# Matching a target linear thermal expansion coefficient at 300 K within crystals of space group P4/mmm

One at a time, candidates from 13 crystals of space group P4/mmm are calculated with PBEsol in VASP 6.6.1, until one shows a linear thermal expansion coefficient at 300 K of 13.72 ×10⁻⁶/K within 0.30 ×10⁻⁶/K.

The candidates and their bulk modulus, as found in earlier calculations, are as follows.

```
candidate	bulk modulus (GPa)
AuPd	190
LaSn2Pb	60
Y2CuIr	110
La2AsP	74
AgIr3	277
AgAu	147
CuRh	220
SrCaS2	57
CaPbS2	61
TiVC2	295
Sr2CaBiN	51
La2PSe	80
Al2RhIr	230
```

For crystals of space group P4/mmm, earlier results suggest that the linear thermal expansion coefficient at 300 K is mostly smaller where the bulk modulus is higher. The choice of candidates follows this trend.

The first candidate is AuPd, with a linear thermal expansion coefficient at 300 K of 11.29 ×10⁻⁶/K. The result is below the target. The next candidate, Y2CuIr, has a lower bulk modulus of 110 GPa and gives 10.77 ×10⁻⁶/K. Contrary to the rule of thumb, Y2CuIr took the value further from the target. The bulk modulus is evidently not the only factor, and the search goes on. Since the value is too low, the search turns to a lower bulk modulus, choosing Sr2CaBiN (51 GPa). It gives 13.67 ×10⁻⁶/K. With this result the target is met, and the search among the crystals is complete.